### Which of the crystals that contain tantalum has the wanted density of states near the Fermi level

Question: which of 9 crystals that contain tantalum has a density of states near the Fermi level of 0.95 states/eV per atom, within 0.01 states/eV per atom? Method: rev-vdW-DF2 in CP2K 2026.2, one candidate per run. The crystal structures had been relaxed with r2SCAN before these calculations.

Known values of mean atomic mass for the candidates:

```
candidate     structure  mean atomic mass (u)
TaSi4C5            P3m1                 35.33
TaAl2W3Mo2           C2                122.29
ZrTa2C3           P-3m1                 81.53
TaIr2            P6_422                188.46
TiTaNb2N4          P3m1                 58.83
HfTaNbC3           Imm2                 81.40
TaC         zinc blende                 96.48
TaRu3Si2         P4/mmm                 90.05
TaNb3B4           Pm-3m                 62.86
```

The choice is guided by earlier results for crystals that contain tantalum. In these, a higher mean atomic mass mostly comes with a higher density of states near the Fermi level. The first candidate is HfTaNbC3. Its density of states near the Fermi level comes out at 0.30 states/eV per atom. This is too low. A crystal with a higher mean atomic mass is next: TaAl2W3Mo2, with 122.29 u. It gives 0.31 states/eV per atom. The value falls short. Moving to a higher mean atomic mass, the next candidate is TaIr2 (188.46 u). It gives 0.95 states/eV per atom. That is close enough to 0.95 states/eV per atom. This crystal is the one looked for.